## Among crystals of three elements: a crystal with a target minimum direct gap

Here, 8 crystals of three elements are candidates. One of them should have a minimum direct gap of 4.423 eV, within 0.100 eV. The candidates are calculated one by one with vdW-DF-C09, using SIESTA 5.4.2. Relaxation of the structures was done beforehand, with HSE06. For each candidate, the mean atomic mass is known in advance. The values are as follows.

| candidate | mean atomic mass (u) |
|---|---|
| AlGaSe2 (I4/mcm) | 63.7 |
| ZnGeO3 (Pnma) | 37.2 |
| Mg2PN3 (Cmc2_1) | 20.3 |
| Ba3Se2S (Immm) | 100.3 |
| Ca2PtO4 (Pbam) | 48.5 |
| CaWO4 (I4_1/a) | 48.0 |
| Ba4P2O (Cmce) | 89.6 |
| ScVO4 (I4_1/amd) | 26.6 |

The choice is guided by earlier results for crystals of three elements. In these, a higher mean atomic mass mostly went with a smaller minimum direct gap. First, CaWO4 is calculated. The result is 4.182 eV. Too low a value is found. Next comes ZnGeO3, whose mean atomic mass is lower, at 37.2 u. The result is 2.061 eV. The result for ZnGeO3 does not follow the rule of thumb. It is further from the target. More than the mean atomic mass must matter. The search continues. Since the value is below the target, Mg2PN3 follows, with its lower mean atomic mass of 20.3 u. It gives 4.471 eV. The target is met by Mg2PN3, with 4.471 eV. In all, three runs were made.